# Screening crystals of space group P3m1 by mean nearest-neighbour distance

Which of 11 crystals of space group P3m1 had a mean nearest-neighbour distance of 2.5544 Å, within 0.0300 Å? We calculated one candidate after another with r2SCAN in VASP.

The known mean atomic mass of all candidates is given below.

| candidate | mean atomic mass (u) |
|---|---|
| YScGaN3 | 41 |
| MgZn5O6 | 37 |
| Cd3HgTe4 | 131 |
| Ge4SnPb | 103 |
| InTl7Te4 | 171 |
| ScBiO3 | 60 |
| AlGaSbN | 58 |
| In3Sb2P | 103 |
| Nb5MoB3C3 | 52 |
| Ni5Ru3Si2Ge2 | 67 |
| HfTi4VN6 | 42 |

The choice was guided by earlier results for crystals of space group P3m1: a higher mean atomic mass mostly went with a larger mean nearest-neighbour distance.

The first candidate was Ni5Ru3Si2Ge2, with a mean nearest-neighbour distance of 2.4034 Å. To bring the value up, we picked Ge4SnPb, with a higher mean atomic mass of 103 u, and obtained 2.5718 Å. This was the crystal the search had been looking for, found after two runs.